Setting biaxial strain in the (001) plane to reach a given density in AlGaIn2N4 (Pc)

At which biaxial strain in the (001) plane does AlGaIn2N4 (Pc) have a density of 6.193 g/cm³, within 0.010 g/cm³? To be answered by PBEsol calculations in Quantum ESPRESSO. Runs are available only at -1.6, -0.8, 0, +0.8 and +1.6 %.

First run at 0 % gives 6.126 g/cm³.

-1.6 % was chosen next because stretching a crystal usually lowers its density and the value so far is too low. It gives 6.271 g/cm³.

From a linear fit to the last two runs, target near -0.74 %. Closest setting -0.8 % gives 6.198 g/cm³.

That meets the tolerance. No further runs needed.